This example asks at which biaxial strain in the (110) plane the volume per atom of CaC2 (I4/mmm) equals 14.68 Å³, to within 0.04 Å³. We answer it by calculations in SIESTA with PBEsol. Calculations are available only at the following settings: -3.6, -2.4, -1.2 and 0 %.

The first run, at 0 %, gives 15.57 Å³. The value so far is too high. Since stretching a crystal usually gives it more volume, the next setting should lie on the side this indicates, so we try -2.4 %. It gives 14.97 Å³. From a straight line through the two most recent results, the target lies at about -3.6 %. So the next run is at -3.6 %, the nearest available setting. It gives 14.68 Å³. That is close enough to 14.68 Å³, and the search stops after three runs.